The goal is a density of 4.812 g/cm³ for YS (rock salt), within 0.005 g/cm³. The setting varied is the pressure. Calculations use PET-OMat-S in UPET. Only the settings 0, 0.5, 1 and 2 GPa are available for runs.

The search starts at 2 GPa. The result is 4.860 g/cm³. The current value is too high. It is known that pressure raises the density. The search therefore moves to 1 GPa, which gives 4.811 g/cm³. This value lies within the tolerance. The search is complete after two runs. Interpolation gives about 1.020 GPa as the setting for exactly 4.812 g/cm³.